Find the biaxial strain in its plane that brings the work function of ZrSnSe4 (single layer) to 5.77 eV within 0.02 eV. Calculations use PW91 in GPAW. Before these calculations, the structures were relaxed with PBEsol. The runs are restricted to -2.4, -1.2, 0, +1.2 and +2.4 %, and no other settings are available.

A first calculation at 0 % yields 5.85 eV. The result is too high. To find the direction a second run is needed: at -1.2 % it gives 5.76 eV. This falls within the tolerance, which ends the search.